We search 12 sheets that contain zirconium for one with an ionisation energy of 5.1 eV, within 0.1 eV. One candidate at a time is calculated with PBE in GPAW. Earlier calculations give the band gap of each candidate, as listed below.

| candidate | band gap (eV) |
|---|---|
| ZrSn3Se8 | 0.256 |
| ZrHf3Se6S2 | 0.604 |
| ZrHf2SeS5 | 1.012 |
| ZrTi3S8 | 0.256 |
| Zr2SnS6 | 0.720 |
| ZrHfPt2Se8 | 0.893 |
| ZrTiPtS6 | 0.916 |
| ZrTiSnS6 | 0.536 |
| Zr2PtSnS8 | 0.949 |
| ZrHf2TeSe5 | 0.163 |
| Zr3HfS8 | 1.177 |
| Zr2TeSeS2 | 0.000 |

The choice is guided by earlier results for sheets that contain zirconium. In these, the crystals with a larger band gap mostly also have a higher ionisation energy.

Starting with ZrHfPt2Se8, we obtain 5.5 eV.

The value exceeds the target, so a crystal with a smaller band gap comes next. For ZrHf3Se6S2, with 0.604 eV, the result is 5.7 eV.

For ZrHf3Se6S2, the value went the wrong way, contrary to the rule of thumb. This shows that the band gap is not the only factor. We continue. To lower the result, we choose a smaller band gap. The candidate ZrSn3Se8 (0.256 eV) gives 6.0 eV.

ZrSn3Se8 gives a result further from the target, although the rule of thumb suggested otherwise. Other factors besides the band gap play a role. The search continues. To lower the result, we choose a smaller band gap. The candidate Zr2TeSeS2 (0.000 eV) gives 5.0 eV.

No further crystals need to be checked, because this result is within the tolerance. This crystal is the one that was looked for.